# Screening of crystals that contain oxygen for a target density

It is to be found which of 10 crystals that contain oxygen reaches a density of 3.372 g/cm³ to within 0.200 g/cm³. For this, PBEsol calculations in VASP are run on one candidate at a time.

The following table gives the mean atomic mass, already known, for each candidate.

\begin{tabular}{lr}
\hline
candidate & mean atomic mass (u) \\
\hline
Sr2CoNiO6 (P4/mmm) & 38.89 \\
K2BrClO6 (Cm) & 28.95 \\
LaScPbO4 (I4mm) & 65.01 \\
VMnPb3O8 (R3m) & 65.81 \\
Li2TaAsO6 (R3) & 36.57 \\
Sr2VMnO6 (P4/mmm) & 37.71 \\
LaGdP2O8 (I-4m2) & 40.51 \\
TlCuO (Cmme) & 94.64 \\
Sr2WO5 (C2/m) & 54.88 \\
Ca2MgP2O8 (R-3m) & 22.65 \\
\hline
\end{tabular}

The selection is guided by a trend seen in earlier results for crystals that contain oxygen: where the mean atomic mass is higher, the density is mostly higher as well. A first calculation was made for Li2TaAsO6, giving 6.339 g/cm³. That is too high, so the next candidate should have a lower mean atomic mass: Ca2MgP2O8, with a mean atomic mass of 22.65 u. It gives 3.454 g/cm³. The result matches the target, 3.372 g/cm³, and this crystal is accepted. The search is completed after two runs.